## Finding the strain along [100] under uniaxial stress at which ReMoO6 (P4/mmm) has a desired transverse strain

Using the unnamed code with PBEsol, we searched for the strain along [100] under uniaxial stress that brought the transverse strain of ReMoO6 (P4/mmm) to 0.157 %, within a tolerance of 0.010 %. Only the settings -2, -1, +1 and +2 % were available for the calculations.

At -1 %, the initial run resulted in 0.077 %.

It is known that a crystal that is stretched in one direction usually shrinks across it. As the current value was too low, -2 % was tried next and yielded 0.156 %.

This value fell within the tolerance, so the search was concluded after two runs.